Task: pick out, from 9 crystals of space group Cm that contain arsenic, one with an effective hole mass of 0.25 mₑ (within 0.01 mₑ). The effective hole mass comes from r2SCAN runs in VASP 6.6.1, one crystal per run. Earlier calculations give the minimum direct gap of each candidate. They are listed below.

```
candidate   minimum direct gap (eV)
AlGa2SbAs2                     1.00
Ga3In4AsP6                     1.20
Al2In3As5                      0.93
AlGa3SbAs3                     0.80
Al6SbAs2P3                     1.14
Al4GaAs5                       2.20
In6AsP5                        0.84
AlIn3AsP3                      1.39
Al3Ga4As7                      1.58
```

Earlier work on crystals of space group Cm that contain arsenic helps here. In those crystals, the effective hole mass mostly rises as the minimum direct gap rises. So we pick candidates accordingly. We begin with Al2In3As5. It gives 0.15 mₑ. The result is below the target. We move to Al3Ga4As7, with a larger minimum direct gap of 1.58 eV. Its result is 0.19 mₑ. A larger minimum direct gap should bring the value up. So we try Al4GaAs5, at 2.20 eV. The result is 0.24 mₑ. The search ends here. This crystal is the one.